At which pressure does the minimum optical phonon frequency of PbTiO3 (P4mm) come to 56.3 cm⁻¹ within 2.0 cm⁻¹? This was determined from a series of PBEsol calculations performed with VASP. Runs are available at 0, 2.5, 5, 7.5 and 10 GPa and at no other settings.

A calculation at 0 GPa gives a value of 89.3 cm⁻¹. Since the first run was made at an extreme setting and the value obtained was too high, the remaining settings all lie on one side. Of these, 5 GPa is the next, and it gives 61.1 cm⁻¹. The last step went in the right direction but not far enough, so the next run was made further on, at 10 GPa. It gives 41.5 cm⁻¹. Since the target is bracketed by the runs at 5 GPa and 10 GPa, the next calculation was made at 7.5 GPa, within this interval, and yields 50.1 cm⁻¹. No available setting meets the tolerance. The target, 56.3 cm⁻¹, lies between the results for the neighbouring settings 5 GPa and 7.5 GPa, of which 5 GPa comes closer, at 61.1 cm⁻¹. Interpolating linearly between them places the target at approximately 6.1 GPa.

For completeness, the calculations are collected in the following table in chronological order.

```
pressure (GPa)	min. optical phonon at Γ (cm⁻¹)
0	89.3
5	61.1
10	41.5
7.5	50.1
```